Which of the 12 crystals of four elements has a band gap of 0.845 eV, within 0.200 eV, is found by calculating candidates in turn with PBE in GPAW 26.7.0. The structures used here are those relaxed with PBEsol.

The mean atomic mass is already known for each candidate and is listed below.

| candidate | structure | mean atomic mass (u) |
|---|---|---|
| NaY2CuS4 | Cmcm | 49.1 |
| CaCoNiBi2 | I-4m2 | 115.1 |
| K2NbSbO6 | P4/mmm | 38.9 |
| Ga4InAs2P3 | P1 | 63.6 |
| KInP2O7 | C2 | 29.8 |
| NiIr2RuSi8 | Pmmm | 64.1 |
| Ge2BiSbTe5 | Cm | 123.8 |
| FeCo6RuSi8 | R3 | 45.9 |
| Li4C2SO5 | C2 | 13.7 |
| Ba2MgWO6 | Fm-3m | 57.9 |
| ZrHfTiN3 | P3m1 | 59.9 |
| K2MgH2F2 | I4/mmm | 20.4 |

In earlier results for crystals of four elements, the mean atomic mass and the band gap mostly move in opposite directions: a higher mean atomic mass, a smaller band gap. This trend guides the search among the candidates.

NiIr2RuSi8 is calculated first and gives 0.000 eV. The last result is too low, so the next candidate has a lower mean atomic mass: NaY2CuS4, with 49.1 u. It gives 0.912 eV. The result is within the tolerance, so this is the crystal that was looked for.